# Screening crystals of three elements by elastic constant C44

The question for this part of the work was which of 10 crystals of three elements reaches an elastic constant C44 of 120.2 GPa, within 4.0 GPa. We answered it with EAM calculations in LAMMPS, one candidate after another.

Earlier calculations have already given the volume per atom for every candidate, and these values are collected in the following table.

```
candidate,structure,volume per atom (Å³)
Co6NiPt,P-6m2,11.351
AlCu2Ag,R3m,14.613
AlAuPd6,P4/mmm,15.229
Fe5Co4Pd,P4/m,11.684
AlCu3Pt,R3m,13.152
Ni3Pd2Pt3,P4mm,13.404
Al2CoNi,I4/mmm,11.518
TiTaCo,P3m1,15.552
Fe6Pd5Pt,P4/mmm,13.262
CoNi6Cu,P4/mmm,11.043
```

For crystals of three elements, previous results indicate that the elastic constant C44 tends to be lower where the volume per atom is larger, and the choice of the next candidate followed this trend. A first calculation, for TiTaCo, yielded an elastic constant C44 of 33.5 GPa. As that fell short of the target, Al2CoNi followed, a crystal with a smaller volume per atom (11.518 Å³), and it gave 109.1 GPa. Since the value lay below the target, the next candidate was CoNi6Cu, which has a smaller volume per atom of 11.043 Å³, and its calculation returned 118.6 GPa. The calculation for CoNi6Cu gave 118.6 GPa, which satisfies the target of 120.2 GPa. In total the search took three runs.